Which of 9 sheets that contain tellurium has a band gap of 1.395 eV, within 0.020 eV? To answer this, the band gap is computed with TPSS, using VASP 6.6.1, for one candidate at a time.

The following table summarizes the mean nearest-neighbour distance of the candidates, as obtained in earlier calculations.

| candidate | mean nearest-neighbour distance (Å) |
|---|---|
| GaInTe2 | 2.7083 |
| WMoTe3Se | 2.6397 |
| BiSb3Te4Se2 | 2.9889 |
| MoTeSe | 2.6093 |
| BiSb3Te4S2 | 2.9395 |
| BiSbTe3 | 3.0724 |
| WMoTeSeS2 | 2.4913 |
| Sn3TeSeS4 | 2.6330 |
| MnBi2Te4 | 2.9954 |

Earlier results for sheets that contain tellurium show that those with a larger mean nearest-neighbour distance mostly have a smaller band gap. This guides the choice of candidates.

The first candidate is BiSb3Te4S2, whose band gap comes out as 0.807 eV. The result lies below the target, so the search turns to MoTeSe, whose mean nearest-neighbour distance of 2.6093 Å is smaller. Its calculated value is 1.355 eV. The value falls short of the target. The next choice is WMoTeSeS2, which has a smaller mean nearest-neighbour distance of 2.4913 Å, and the calculation gives 1.398 eV. Since this result is within the tolerance of the target value, the search among the candidates is complete.